Here the candidates are 12 films that contain magnesium, and the target is a surface energy of 1.9 J/m² within 0.1 J/m². We compute it with MACE-MPA-0 in MACE 0.3.16 for one crystal at a time.

Previous calculations have already given the mean nearest-neighbour distance of all candidates, summarised below.

```json
[
  {"candidate": "MgSnO3(0001)", "crystal structure": "R-3", "film": "9.5 Å", "mean nearest-neighbour distance (Å)": 2.01},
  {"candidate": "MgIn(110)", "crystal structure": "P4/mmm", "film": "6.9 Å", "mean nearest-neighbour distance (Å)": 3.16},
  {"candidate": "MgCu4P2(001)", "crystal structure": "P4_2/mnm", "film": "9.3 Å", "mean nearest-neighbour distance (Å)": 2.35},
  {"candidate": "MgCdO2(10-10)", "crystal structure": "R-3m", "film": "3.6 Å", "mean nearest-neighbour distance (Å)": 2.09},
  {"candidate": "Mg3Sn(0001)", "crystal structure": "P6_3/mmc", "film": "5.2 Å", "mean nearest-neighbour distance (Å)": 3.15},
  {"candidate": "MgTe(10-10)", "crystal structure": "wurtzite", "film": "8.0 Å", "mean nearest-neighbour distance (Å)": 2.75},
  {"candidate": "YMgTl(10-10)", "crystal structure": "P-62m", "film": "13.1 Å", "mean nearest-neighbour distance (Å)": 3.01},
  {"candidate": "MgSn(100)", "crystal structure": "Pmmn", "film": "10.6 Å", "mean nearest-neighbour distance (Å)": 2.96},
  {"candidate": "MgAl2Cu(001)", "crystal structure": "Cmcm", "film": "3.6 Å", "mean nearest-neighbour distance (Å)": 2.54},
  {"candidate": "MgZn2CdO4(010)", "crystal structure": "Amm2", "film": "12.0 Å", "mean nearest-neighbour distance (Å)": 1.97},
  {"candidate": "Mg10CdPb(10-10)", "crystal structure": "P-62m", "film": "14.3 Å", "mean nearest-neighbour distance (Å)": 3.12},
  {"candidate": "MgZnO2(110)", "crystal structure": "P4/mmm", "film": "6.4 Å", "mean nearest-neighbour distance (Å)": 2.14}
]
```

For films that contain magnesium, earlier results suggest a simple rule: a larger mean nearest-neighbour distance usually means a lower surface energy. We let this rule steer the search. For MgAl2Cu(001), the first crystal we calculate, the surface energy is 1.3 J/m². With the value too low, the next choice is MgZn2CdO4(010), which has a smaller mean nearest-neighbour distance of 1.97 Å and gives 2.0 J/m². That makes it the crystal we set out to find.